The task is to find, among 9 crystals of space group P-43m, the one with a lattice thermal conductivity at 300 K of 127.8 W/(m K) within 3.0 W/(m K). Calculations with PET-OMat-S in UPET 0.3.1 treat the candidates one by one.

For each candidate, the transverse speed of sound is already known from earlier calculations:

```
candidate,transverse speed of sound (km/s)
Mg3ZnSe4,2.27
Si7Ge,4.67
Cd4SeS3,1.90
Cd4TeSe3,1.66
GaB3P4,5.36
Si3Ge5,3.50
AlIn3P4,2.87
NaLi7Se4,2.77
B4PN3,8.74
```

Among crystals of space group P-43m, a higher transverse speed of sound mostly goes with a higher lattice thermal conductivity at 300 K, according to earlier results. The search uses this to choose candidates.

The first result, for AlIn3P4, is 32.5 W/(m K).

That is too low, so the next candidate has a higher transverse speed of sound: B4PN3, with a transverse speed of sound of 8.74 km/s. It gives 125.8 W/(m K).

This crystal meets the target of 127.8 W/(m K), so no further candidate follows.